**Selection by elastic constant C12 among crystals of two elements**

This section searches 12 crystals of two elements for one whose elastic constant C12 is 133 GPa, within 5 GPa. Each candidate is calculated separately with PET-MAD-S 1.6 in UPET. Earlier calculations give the following values of volume per atom for the candidates.

| candidate | volume per atom (Å³) |
|---|---|
| Si3Sn (P-4m2) | 23.5 |
| NbRu2 (cubic Laves) | 15.4 |
| Nb3Se4 (P6_3/m) | 22.1 |
| TaV6 (I4/mmm) | 14.2 |
| ZnTe (rock salt) | 23.5 |
| NbAl2 (P6/mmm) | 16.1 |
| NaN3 (R-3m) | 14.3 |
| ScCu2 (I4/mmm) | 14.9 |
| V2C (CdI2 type) | 10.7 |
| HgS (zinc blende) | 26.2 |
| NiSi (P2_13) | 11.2 |
| Zn2Sn (antifluorite) | 21.3 |

For crystals of two elements, a larger volume per atom has in earlier results usually been accompanied by a lower elastic constant C12. The next candidate was selected accordingly.

NaN3 is calculated first and gives 12 GPa. Since the result is too low, NiSi is chosen next for its smaller volume per atom of 11.2 Å³. Its calculated value is 157 GPa. This result is too high, so a crystal with a larger volume per atom is taken next: TaV6, with 14.2 Å³. It gives 108 GPa. The search ended without a result. On the evidence of the computed values and the rule that guided the selection, the sought crystal would have a volume per atom between 11.2 Å³ and 14.2 Å³, but none of the remaining untried candidates falls within that range. The closest value obtained was that of NiSi, at 157 GPa.